We want to find the biaxial strain in its plane at which HfPtS4 (single layer) has an ionisation energy of 6.630 eV, to within 0.006 eV, using rSCAN in GPAW 26.7.0. The calculations can only be carried out at 0, +0.5, +1 and +1.5 %, so the answer has to come from among these settings.

Starting from 0 %, the result is 6.506 eV. Since the extreme setting we began with gave a value that was too low, the search could only proceed in one direction. Running +1 % next gave 6.590 eV.

Fitting a straight line through the two most recent results gives about +1.48 %, and the nearest setting, +1.5 %, yields 6.629 eV. This meets the tolerance, and the search is finished.

Here is the full list of runs from this page, kept in the order we ran them.

```
strain (%)  ionisation energy (eV)
0                            6.506
1                            6.590
1.5                          6.629
```